Using UPET 0.3.1 with PET-OMat-S, I determine at which share of Se replaced by S the volume per atom of Sn3PbSe4 (Pm-3m) is 25.49 Å³, to within 0.10 Å³. My calculations are restricted to the settings 0, 25, 50, 75 and 100 %, so I cannot evaluate any value in between.

My first calculation is at 0 %, with a result of 28.41 Å³.

Because the starting setting was already at the edge of the range and its result was too high, the search can only move in one direction. I take 25 % and obtain 27.72 Å³.

The value moved toward the target without reaching it, so I continue to 50 %. It gives 27.02 Å³.

The direction was right, but the step too short. At 75 %, further on, the result is 26.27 Å³.

The last change was correct in direction but insufficient. The run at 100 % gives 25.55 Å³.

This is close enough to 25.49 Å³, so no further run is needed.

The following table records each of the runs above, in the order in which they were made.

```
share replaced (%),volume per atom (Å³)
0,28.41
25,27.72
50,27.02
75,26.27
100,25.55
```